A series of PBEsol calculations in VASP 6.6.1 was undertaken to establish the pressure at which the minimum optical phonon frequency of Si3N4 (P6_3/m) lies within 1 cm⁻¹ of 169 cm⁻¹. It should be noted that results can be obtained only at 0, 5, 10 and 20 GPa.

The initial run was made at 20 GPa and produced 156 cm⁻¹. The starting setting was the most extreme one available. Its value fell short of the target. Settings on the far side do not exist, so the search moved the other way. With 10 GPa, the value is 165 cm⁻¹. A linear estimate from the last two results places the target at about 5.6 GPa. The run was made at 5 GPa, the closest setting available, and yielded 170 cm⁻¹. This value agrees with the target of 169 cm⁻¹ within the tolerance, and the search ends here.